**Searching crystals that contain lithium for a target density**

Which of 13 crystals that contain lithium has a density of 3.94 g/cm³, within 0.40 g/cm³? We calculate the density one candidate at a time with SCAN in GPAW 26.7.0.

Below, every candidate appears with its known mean atomic mass.

| candidate | structure | mean atomic mass (u) |
|---|---|---|
| CaLiAs | P-6m2 | 40.6 |
| LiSc2Pt | Heusler | 73.0 |
| Li2Al2TeSe3 | C2 | 54.0 |
| BaLiF3 | cubic perovskite | 40.3 |
| LiAu | CsCl type | 102.0 |
| LiIr | WC type | 99.6 |
| LiNiO2 | R-3m | 24.4 |
| Li2HCl | R-3m | 12.6 |
| LiCl | CsCl type | 21.2 |
| LiInO2 | P-6m2 | 38.4 |
| LiCl | wurtzite | 21.2 |
| Li3Pb | Fm-3m | 57.0 |
| LiMgSn | half-Heusler | 50.0 |

For crystals that contain lithium, earlier results mostly pair a higher mean atomic mass with a higher density. Candidates are picked with this in mind.

A first run on Li3Pb yields 5.15 g/cm³. With the result too high, we turn to LiMgSn, which has a lower mean atomic mass (50.0 u). Result: 3.84 g/cm³. This crystal is the one sought, so the search ends after two runs.